Dependence of the minimum direct gap of Al4AsP3 (R3m) on shear strain between [0001] and [11-20]

Calculations with HSEsol in VASP 6.6.1 serve to find the shear strain between [0001] and [11-20] that brings the minimum direct gap of Al4AsP3 (R3m) to 2.95 eV, to within 0.01 eV. All structures were first relaxed with PBE and then used for these calculations. Calculations are available only at 0, +1.5, +3 and +4.5 %, so the answer must be chosen from these settings.

At +3 %, the starting point, the result is 2.78 eV. The value is too low so far, and the direction of change is not yet known, so 0 % is tried next. The result is 2.95 eV. With this result inside the tolerance, the search stops.